The task: find one of 9 antimony-doped crystals whose change in volume per atom is 0.82 %, within 0.10 %. We calculate candidates one by one with GFN1-xTB in tblite. The table below shows the distance to the site's neighbours for each candidate, taken from earlier calculations.

```
candidate  crystal structure                      defect  mean distance to neighbours (Å)
WMoSe2S2               P-6m2  Sb-doped, cell of 24 atoms                            2.755
MoSeS                  P-6m2  Sb-doped, cell of 24 atoms                            2.812
Al4As3P                 Pmm2  Sb-doped, cell of 32 atoms                            2.581
Si4Ge3Sn                  Cm  Sb-doped, cell of 32 atoms                            2.638
In2AsP                 P-4m2  Sb-doped, cell of 32 atoms                            2.784
AlGa2As3                C222  Sb-doped, cell of 24 atoms                            2.608
CoSi                   P2_13  Sb-doped, cell of 32 atoms                            2.641
Si4SnC5                  R3m  Sb-doped, cell of 70 atoms                            2.135
WMoSe4                 P-6m2  Sb-doped, cell of 24 atoms                            2.786
```

Earlier results for antimony-doped crystals show that those with a larger distance to the site's neighbours mostly have a smaller change in volume per atom. We use this to guide the choice.

First we calculate Sb-doped Si4Ge3Sn. We get -0.20 %. The value falls short. We choose Sb-doped Al4As3P, whose distance to the site's neighbours of 2.581 Å is smaller. The calculation yields 0.83 %. This crystal meets the target. No further calculation is needed.